The 10 crystals of space group Amm2 that contain oxygen are searched for an effective hole mass of 1.47 mₑ, within 0.05 mₑ, by calculating one candidate at a time with PBE in CP2K. Before these calculations, each structure was relaxed with PBEsol.

Values of minimum direct gap for the candidates, taken from earlier calculations:

| candidate | minimum direct gap (eV) |
|---|---|
| BaSn2PbO6 | 1.67 |
| Hf3SnO8 | 3.12 |
| NbSn2SbO6 | 1.32 |
| KTi2BiO6 | 2.84 |
| SrCa2Ti3O9 | 2.33 |
| KZr2BiO6 | 4.01 |
| Zr2TiGe3O9 | 2.74 |
| TaSbO5 | 1.65 |
| NbAlPb2O6 | 1.18 |
| KHf2BiO6 | 3.96 |

In earlier results for crystals of space group Amm2 that contain oxygen, the effective hole mass is mostly larger where the minimum direct gap is larger. Candidates are chosen accordingly.

1. Zr2TiGe3O9 comes first and gives 0.78 mₑ.
2. Since the value is too low, the search moves to a larger minimum direct gap: KHf2BiO6 (3.96 eV), giving 1.73 mₑ.
3. To bring the value down, Hf3SnO8 with a smaller minimum direct gap (3.12 eV) is calculated next: 1.49 mₑ.

This crystal meets the target 1.47 mₑ within the tolerance and ends the search after three runs.